## Finding the pressure that gives Si3N4 (I-43d) a set density

This section looks at the density of Si3N4 (I-43d). We look for the pressure where it equals 3.495 g/cm³, within 0.005 g/cm³. All runs use MS2 in VASP 6.6.1. Only the following settings are possible for the runs: 0, 2, 4, 6 and 8 GPa.

At 8 GPa, the first run gives 3.593 g/cm³.
It is known that pressure raises the density. The current value is too high, so the next setting was 4 GPa. This run gave 3.544 g/cm³.
A linear estimate from the last two runs gives about 0.0 GPa. The closest setting we have is 0 GPa. The run there gives 3.494 g/cm³.
So the target of 3.495 g/cm³ is met within the tolerance. It took three runs.

The table below lists all runs in the order they were made.

```
pressure (GPa)  density (g/cm³)
8                         3.593
4                         3.544
0                         3.494
```